The target is a mean nearest-neighbour distance of 2.138 Å, with a tolerance of 0.020 Å, and the candidates are 12 crystals of space group Cmmm. Their mean nearest-neighbour distance is calculated individually with r2SCAN+D3(BJ)-ATM in the unnamed plane-wave code.

The following table lists the candidates together with the mean atomic mass of each, already known.

| candidate | mean atomic mass (u) |
|---|---|
| InAuF4 | 64.6 |
| ZrHf3N4 | 85.3 |
| Ta2S5 | 74.6 |
| ZrSiO4 | 30.6 |
| TiBr2F2 | 49.1 |
| Ta2O5 | 63.1 |
| Sc2TaNbO8 | 41.0 |
| SnSiO4 | 35.1 |
| HfSiO4 | 45.1 |
| GaAuF4 | 57.1 |
| SiGeO4 | 27.5 |
| TiSi3O8 | 21.7 |

For crystals of space group Cmmm, previous calculations indicate that the mean nearest-neighbour distance is mostly larger where the mean atomic mass is higher. The candidates are selected on this basis. The first calculation, for ZrHf3N4, yields a mean nearest-neighbour distance of 2.250 Å. The value lies above the target. Choosing a lower mean atomic mass, the next candidate is Ta2S5 at 74.6 u, giving 2.376 Å. The result for Ta2S5 moved away from the target, contrary to the rule of thumb, so the mean atomic mass alone does not determine the outcome. The search continues. Since the value is too high, the search moves to a lower mean atomic mass and takes TiBr2F2 (49.1 u), which yields 2.121 Å. This is the crystal that was looked for, and the search stops here.